I looked for the thickness of a film with (11-20) faces at which GaAlAs2 (P3m1) has a mean nearest-neighbour distance of 2.4398 Å, allowing 0.0020 Å either way, using PBEsol in GPAW 26.7.0. Runs are possible only at the following settings: 4, 8, 12 and 16 Å.

The calculation at 4 Å, the first of the series, gave 2.4066 Å. 8 Å was tried next, because the first run, made at the end of the range of settings, gave a value that was too low and left candidates on one side only. It gave 2.4336 Å. This was a step in the right direction but not a sufficient one, so I went on to 16 Å. It gave 2.4451 Å. The results at 8 Å and 16 Å bracket the target. The next run, at 12 Å between them, gave 2.4404 Å. With this result the target is met within the tolerance, after four runs.